Which of these 12 films that contain fluorine has an electron affinity of 4.97 eV, within 0.20 eV? I calculated the electron affinity one candidate at a time with PBE0@PBE in GPAW 26.7.0. The geometries used here were relaxed with PBEsol first.

From earlier calculations, the band gap of each candidate is already known:

| candidate | crystal structure | film | band gap (eV) |
|---|---|---|---|
| ZnCdF4(100) | Cmmm | 13.9 Å | 5.4 |
| SnF2(001) | P4_12_12 | 8.2 Å | 5.3 |
| BaCaF4(11-20) | R-3m | 10.3 Å | 8.1 |
| RbSO2F(001) | P2_1/m | 6.8 Å | 6.9 |
| CaZnF4(010) | Cmmm | 7.1 Å | 8.1 |
| SrF2(311) | fluorite | 10.4 Å | 8.1 |
| CsReN2F2(001) | C2/c | 12.2 Å | 3.2 |
| Si3F(111) | – | 9 Å, H-capped, F at the surface | 2.1 |
| NaPF6(001) | Fm-3m | 11.7 Å | 10.3 |
| SrCaF4(101) | P4/mmm | 12.9 Å | 9.2 |
| LiSbBr2F2(100) | Pmn2_1 | 7.8 Å | 4.9 |
| CaLiAlF6(11-20) | P312 | 7.5 Å | 9.2 |

Among films that contain fluorine, a larger band gap has mostly gone with a smaller electron affinity in earlier results, so the search uses that as a guide.

1. The first run is for BaCaF4(11-20): 0.43 eV.
2. That's too low, so next is a crystal with a smaller band gap: Si3F(111), at 2.1 eV. It gives 5.09 eV.

This result fits, so this crystal is the answer and the search ends.